To find the number of layers at which BeSnS2 (Cm) attains a minimum direct gap of 2.33 eV, within 0.04 eV, we performed a series of LDA calculations with GPAW. The structures entering the calculations were taken from an earlier relaxation with PBE+D3(BJ). Since runs are possible only at 1, 2, 3 and 4 layers, the answer is restricted to these values.

The first calculation, at 4 layers, gives 1.98 eV. The opening run used an extreme setting and fell short of the target. This left settings on only one side to test, so 2 layers was tried next and yielded 2.31 eV. The result is thus within the tolerance, and the search concluded after two runs in total.